We look for the biaxial strain in the (0001) plane that gives BiTeCl (P6_3mc) a band gap of 1.568 eV, within 0.010 eV, using G0W0@LDA calculations in ABINIT. The crystal structures were relaxed beforehand with PBE+D3(BJ), a different method from the one used for these values. The settings that can be run are -0.8, 0, +0.8 and +1.6 %, and nothing in between.

The search begins at +0.8 %, which gives 1.662 eV. The value is too high. One run alone does not tell the direction, so we try −0.8 % next and get 1.849 eV.

The last two runs, joined by a straight line, point to about +1.60 %. At +1.6 %, the nearest setting available, the result is 1.563 eV. This result lies within the tolerance, and the search ends here.